We wish to identify which of 11 crystals that contain tin comes within 0.6 Å³ of a volume per atom of 12.7 Å³. Each candidate is calculated separately in UPET with PET-OMAD-S. The table below gives the mean atomic mass of each candidate, which is known in advance.

```
candidate,structure,mean atomic mass (u)
GeSn5N8,Pm,56
Rb2Mg5Sn3,I4/mmm,65
HfTiSn2O6,Fm-3m,56
GeSn2N4,Pm,52
Sn8TeSe7,C2/m,102
Cu2AgAuSn2,I4mm,112
SiGe5Sn4,Imm2,87
GeSn2Se3,P-3m1,91
Li5AlAgSn,R3m,36
La2Cu2SnPb,P-6m2,122
ZnCdSn2O6,R3,51
```

Within crystals that contain tin, earlier results show that the volume per atom is mostly larger when the mean atomic mass is higher. This observation guides the choice that follows.

For the first run we choose SiGe5Sn4, and obtain 27.0 Å³. The result lies above the target. We therefore turn to ZnCdSn2O6, which has a lower mean atomic mass of 51 u, and obtain 12.2 Å³. This is the crystal we were looking for, and the search ends here after two runs.